Adjusting the ionisation energy of GaAlAs2 (R3m) by varying the thickness of a film with (11-20) faces

The task is to find the thickness of a film with (11-20) faces at which GaAlAs2 (R3m) has an ionisation energy of 5.194 eV, allowing a deviation of 0.003 eV. To do so, we perform calculations with PBEsol in VASP. The available settings are limited to 4, 6, 8 and 10.1 Å, and the answer must be sought among these.

The first run, at 10.1 Å, gives 5.153 eV.

With the first run at an end of the range and its result too low, the remaining candidates lie on one side. 6 Å is run next and gives 5.201 eV.

Since the results at 6 Å and 10.1 Å enclose the target, the next run is at 8 Å, between the two. The result is 5.194 eV.

Since this value is close enough to the target of 5.194 eV, the search is complete. It took three runs.

Each run mentioned in this section appears in the table below, in chronological order.

| thickness (Å) | ionisation energy (eV) |
|---|---|
| 10.1 | 5.153 |
| 6 | 5.201 |
| 8 | 5.194 |